For TiNbO4 (I-4m2), I searched for the pressure that sets its volume per atom to 11.868 Å³, within 0.030 Å³, using MACE-MPA-0 in MACE. I could only run the calculations at 0, 2.5, 5 and 7.5 GPa, so the answer has to come from those settings.

At 0 GPa, the result is 12.505 Å³. So far the value was too high. It is well established that pressure lowers the volume per atom, so the next setting to try was 5 GPa, and it gave 12.066 Å³. By a straight line through the last two points, the target should lie around 7.3 GPa. At 7.5 GPa, the nearest setting, the result is 11.866 Å³. This falls within the tolerance, and I stopped there.

For completeness, here are all the runs described above, in the order I made them.

```
pressure (GPa)  volume per atom (Å³)
0                             12.505
5                             12.066
7.5                           11.866
```